Here we search 13 crystals that contain germanium for a Young's modulus of 262.0 GPa within 9.0 GPa. We run SevenNet-l3i5 calculations in SevenNet, one candidate after the other.

Earlier calculations provide the mean nearest-neighbour distance for all candidates, listed here.

| candidate | mean nearest-neighbour distance (Å) |
|---|---|
| Al2Ga2GeO8 (C2/m) | 1.864 |
| ZnCu2GeTe4 (Ama2) | 2.593 |
| La2SiGeO7 (Cm) | 1.825 |
| LuNbSiGeO8 (I-4m2) | 1.774 |
| Cd4Si3GeAs4P4 (P1) | 2.388 |
| Zn4CdGeO6 (Cm) | 1.995 |
| CuPd2Ge (Heusler) | 2.652 |
| SiGeO4 (Cmmm) | 1.818 |
| PdIr3Si3Ge (Pm) | 2.441 |
| SiGeSnPbO8 (Imm2) | 1.881 |
| Si4GeSnN8 (P1) | 1.772 |
| WSiGe (Cm) | 2.660 |
| Hf2GeSnO8 (P2) | 1.975 |

Earlier results for crystals that contain germanium suggest a trend: a larger mean nearest-neighbour distance usually comes with a lower Young's modulus. The choice of candidates follows this trend. We start with Zn4CdGeO6. Its Young's modulus is 62.8 GPa. To bring the result up, we pick a crystal with a smaller mean nearest-neighbour distance, namely Si4GeSnN8 at 1.772 Å. The calculation gives 266.4 GPa. This crystal is the one we were looking for, since its result lies within the tolerance of the target.